Here it is shown how one of 11 crystals of 5 elements can be found with a formation energy within 0.08 eV/atom of -1.34 eV/atom. Each calculation is made with PBEsol in the unnamed code and covers a single candidate.

Before the search is started, the known values of volume per atom for the candidates are listed, taken from earlier calculations.

\begin{tabular}{lr}
\hline
candidate & volume per atom (Å³) \\
\hline
Al4NiPtIrRu (Pmmm) & 13.08 \\
Sc3Al3GaB5N12 (P31m) & 9.38 \\
Zn2Cd2TeSe2S (P3m1) & 25.66 \\
LaAg2SbSe2O2 (P4mm) & 18.40 \\
AlGaIn2As2P2 (Fmm2) & 23.96 \\
BaCaAlRuO6 (F-43m) & 11.46 \\
Ga2CuAgTeSe3 (P1) & 24.13 \\
TiZnCu2Se2S2 (Fmm2) & 19.79 \\
Cd2Cu4Si2TeSe7 (Cm) & 22.87 \\
Cd2SiGeAsP3 (P1) & 22.16 \\
Ti3Cu2P6TeO24 (R3) & 12.70 \\
\hline
\end{tabular}

The choice of candidates can be guided by earlier results for crystals of 5 elements. In those, the formation energy was mostly higher when the volume per atom was larger.

The calculation is first made for Cd2SiGeAsP3, giving -0.13 eV/atom.

The result lies above the target. For this reason Ti3Cu2P6TeO24 is taken next, as its volume per atom is smaller (12.70 Å³). A value of -2.20 eV/atom is obtained.

From the last two results, a straight line suggests a volume per atom of about 16.63 Å³. The candidate closest to this is LaAg2SbSe2O2, with 18.40 Å³, and a value of -1.29 eV/atom is found.

With this crystal the target is reached, so no further candidates need to be calculated.